The task is to find the biaxial strain in the (001) plane at which the density of Al7GaAs8 (P-4m2) reaches 3.86 g/cm³, within 0.01 g/cm³. Calculations with r2SCAN in VASP answer this. Calculations are available only at 0, +1, +2 and +3 %.

A first calculation at 0 % yields 3.90 g/cm³. A result that is too high calls for a change of setting. The change is chosen because stretching a crystal usually lowers its density. +1 % is taken next. It yields 3.86 g/cm³. This value is close enough to the target. The search is complete.